The search concerns TiSi (Pnma): which biaxial strain in the (010) plane gives a mean nearest-neighbour distance of 2.467 Å, within 0.002 Å? It is carried out with PET-MAD-S 1.6 in UPET. Calculations are possible at -0.8, 0, +0.8 and +1.6 % and at no other setting.

The first run is made at 0 %. Result: 2.472 Å.

So far the result is too high. It is known that stretching a crystal usually moves its atoms apart. The next setting was therefore -0.8 %, which gave 2.464 Å.

A target of 2.467 Å falls between the results of the adjacent settings -0.8 % and 0 %. Both miss the tolerance. The best available is -0.8 %, at 2.464 Å. The target is reached at about -0.50 % on a straight line between the two results.